Search over biaxial strain in the (11-20) plane for a chosen band gap of CaMg2BiP (P3m1)

At which biaxial strain in the (11-20) plane does the band gap of CaMg2BiP (P3m1) come to 1.911 eV, within 0.030 eV? Calculations with PBE0@PBE in GPAW answer this. For the crystal structures, a prior relaxation with PBEsol was used. The data set covers 0, +1.2, +2.4 and +3.6 % and no intermediate settings.

A first calculation at +3.6 % yields 1.403 eV. With the first run at an extreme setting and a result below the target, there is no room to go further out. The search continues with +1.2 % and obtains 1.753 eV. A straight line through the last two runs reaches the target at about +0.1 %. The nearest available setting is 0 %, which gives 1.904 eV. Since this lies within the tolerance of the target, no further runs are needed.